Search over share of Hf replaced by Ti for HfSiC2 (R3m): the density should come to 7.3 g/cm³ within 0.2 g/cm³. Calculations: PBE, VASP. Runs are limited to 0, 33.3, 66.7 and 100 %.

The first run, at 100 %, gives 3.5 g/cm³. First run at an extreme setting: the value is too low. All remaining settings lie on one side of it. Next is 33.3 %, with a result of 6.1 g/cm³.

A straight line through the last two runs reaches the target at about 3 %. Nearest available setting: 0 %, giving 7.2 g/cm³. This meets the target within the tolerance, and no further runs are needed.

All runs described above are listed below in the order in which they were made.

| share replaced (%) | density (g/cm³) |
|---|---|
| 100 | 3.5 |
| 33.3 | 6.1 |
| 0 | 7.2 |